This section determines the pressure that brings the lattice parameter b of ZrHf3O8 (Cmmm) to 10.1003 Å within 0.0050 Å. The calculations use PBE in VASP 6.6.1. We can run the calculation only at 0, 2.5, 5 and 7.5 GPa.

We begin at 2.5 GPa and obtain 10.1343 Å. So far the value is too high. Given that pressure usually shortens the lattice parameters, the search turns to 7.5 GPa, where the calculation yields 10.0717 Å. From a linear estimate through the last two points, the target lies at about 5.2 GPa. At 5 GPa, the closest available setting, the calculation gives 10.1023 Å. This lies within the tolerance, and the search ends after three runs.